### Solution sheet: shear modulus of crystals of three elements

Among 13 crystals of three elements, which one has a shear modulus of 198.0 GPa, within 7.0 GPa? Calculations with PET-OMAD-S in UPET 0.3.1 check one candidate at a time. We already have the volume per atom of each candidate from earlier calculations. They are listed below.

| candidate | volume per atom (Å³) |
|---|---|
| TiAl4Cu (P4/nmm) | 17.73 |
| Li2ScAg2 (C2/m) | 16.81 |
| HfTaB4 (Pmmm) | 9.33 |
| LiTaO3 (P6_322) | 9.76 |
| Ta5WN6 (Cm) | 11.13 |
| K4H3F (Pm-3m) | 20.87 |
| Zr3SnC4 (P-43m) | 16.10 |
| CsK3Br4 (Pm-3m) | 38.82 |
| MgZn2Se3 (Immm) | 18.98 |
| In4SbP3 (I-42m) | 27.40 |
| NbPdSi (Pnma) | 14.79 |
| Ca4CCl4 (I4/mmm) | 21.06 |
| K3NaH4 (Pm-3m) | 20.19 |

Earlier results for crystals of three elements show that a larger volume per atom mostly goes with a lower shear modulus. We use this to choose. The calculation for K3NaH4 comes first. It gives a shear modulus of 11.7 GPa. The value is too low. A smaller volume per atom should help, so we try HfTaB4 (9.33 Å³). It gives 202.8 GPa. The result meets 198.0 GPa. This is the crystal we sought, found after two runs.